The biaxial strain in the (001) plane is sought at which GaAlP2 (P-4m2) has a minimum direct gap of 2.24 eV, with a tolerance of 0.02 eV. Calculations with HSE06@PBE in GPAW decide the question. All calculations use structures previously relaxed with PBEsol. Runs can be performed at -2, -1, 0, +1 and +2 %, and at no other setting.

A first calculation at -1 % returns 2.38 eV. Since the result lies above the target and one run fixes no direction, a further run is made at +1 %. It yields 2.23 eV.

The result lies within the tolerance, so the search ends here. Exact 2.24 eV: about +0.87 %, by interpolation between runs.